**Matching a set density for TiN (rock salt) by varying the pressure**

The aim is to find the pressure at which the density of TiN (rock salt) reaches 5.550 g/cm³, to within 0.009 g/cm³. This is determined from calculations with PBEsol in Quantum ESPRESSO. Runs can be carried out at 0, 2.5, 5, 7.5 and 10 GPa, and nowhere in between.

Starting at 7.5 GPa, the result is 5.662 g/cm³.

At this stage the result is too high. It is known that pressure raises the density, so the search moved to 2.5 GPa, which gave 5.574 g/cm³.

A linear estimate from the last two runs puts the target at roughly 1.1 GPa. The closest setting available is 0 GPa, and it gives 5.529 g/cm³.

The search ends without a match. Settings 0 GPa and 2.5 GPa are neighbours whose results bracket 5.550 g/cm³, yet both fall outside the tolerance. Of the two, 0 GPa comes closest at 5.529 g/cm³. Linear interpolation puts the target at roughly 1.2 GPa.